Selection of a crystal with a chosen minimum direct gap from crystals of space group P-3m1

Candidates from a set of 8 crystals of space group P-3m1 are calculated in turn, with TPSS in Quantum ESPRESSO 7.5, until one has a minimum direct gap within 0.20 eV of 0.99 eV. The geometries come from an earlier relaxation with PBE. For all candidates, the mean atomic mass is known in advance. The values are as follows.

```
candidate,mean atomic mass (u)
Rb2PtC2,78
Ba2MgF6,46
Ca2MgF6,24
K2PtC2,59
Ba2SrZr3O9,52
CsAu3O2,126
Ba2SrO3,68
Na2PtC2,53
```

The choice is guided by earlier results for crystals of space group P-3m1. In these, a higher mean atomic mass mostly accompanies a smaller minimum direct gap. Ba2MgF6 is calculated first and gives a minimum direct gap of 6.09 eV. Since the value is too high, the search moves to a higher mean atomic mass. Rb2PtC2, with 78 u, gives 1.13 eV. This crystal fulfils the condition. The search ends after two runs.